I looked for the biaxial strain in the (010) plane at which Mg2Zn2CdTe5 (Imm2) has a mean nearest-neighbour distance of 2.7188 Å, within 0.0010 Å. The runs used PBEsol in the unnamed code. We can only run it at -1.5, -0.75, 0, +0.75 and +1.5 %.

First I tried 0 %. The result was 2.7133 Å. So far the value is too low. Since stretching a crystal usually moves its atoms apart, the next setting should be +1.5 %. It gives 2.7249 Å. A straight line through the last two runs reaches the target at about +0.71 %. The nearest available setting is +0.75 %. It gave 2.7193 Å. This lies within the tolerance of the target. The search took three runs.